This memo tracks a search through 10 crystals that contain bismuth for a minimum direct gap of 1.974 eV, within 0.090 eV. Each candidate is run separately with LDA in CP2K 2026.2. The table gives the mean atomic mass of each candidate, which is known in advance.

```json
[
  {"candidate": "NaBiS2 (I4_1/amd)", "mean atomic mass (u)": 74.0},
  {"candidate": "BiPO4 (Cmcm)", "mean atomic mass (u)": 50.7},
  {"candidate": "BiSCl (Pnma)", "mean atomic mass (u)": 92.2},
  {"candidate": "BiVO4 (I4_1/amd)", "mean atomic mass (u)": 54.0},
  {"candidate": "BiSbN2O (Cc)", "mean atomic mass (u)": 75.0},
  {"candidate": "Bi2Sb2Te2Se3S (Pm)", "mean atomic mass (u)": 118.6},
  {"candidate": "ScBiSb2Te6 (R3m)", "mean atomic mass (u)": 126.3},
  {"candidate": "GeBi2Sb2Te7 (P-3m1)", "mean atomic mass (u)": 135.6},
  {"candidate": "Y3BiSe2O4 (Amm2)", "mean atomic mass (u)": 69.8},
  {"candidate": "Bi4Te3S3 (Cm)", "mean atomic mass (u)": 131.5}
]
```

Earlier work on crystals that contain bismuth gives a useful rule of thumb: higher mean atomic mass, mostly smaller minimum direct gap. That is what steers the next pick. The first candidate is Bi4Te3S3, and its minimum direct gap comes out at 0.322 eV. The result is below target, so a lower mean atomic mass is called for. BiSCl has 92.2 u and comes out at 1.685 eV. From the last two runs, a linear estimate suggests a mean atomic mass near 83.9 u. BiSbN2O is closest among the rest at 75.0 u, and it comes out at 0.617 eV. Against the rule of thumb, BiSbN2O ends up further from the target. Mean atomic mass is only part of the picture, so the search goes on. Since the value is too low, we try BiPO4, which has a lower mean atomic mass of 50.7 u. Result: 3.898 eV. The straight line through the two most recent results hits the target at about 64.9 u in mean atomic mass. Nearest remaining is Y3BiSe2O4, at 69.8 u, giving 1.990 eV. This crystal fits the requirement, which wraps up the search after five runs.